At which pressure does the volume per atom of Nb2C (CdI2 type) reach 13.6 Å³, within 0.1 Å³? We answer this with CHGNet 0.3.0 calculations in the chgnet package. Only the settings 0, 3, 6 and 12 GPa are available for runs.

At 3 GPa, the first calculation yields 14.1 Å³. The current result is too high, and pressure lowers the volume per atom. The next run therefore uses 6 GPa and yields 13.9 Å³. The last two runs, joined by a straight line, point to roughly 10.5 GPa. At 12 GPa, the nearest available setting, the result is 13.6 Å³. The target of 13.6 Å³ is met within the tolerance, so no further run is needed.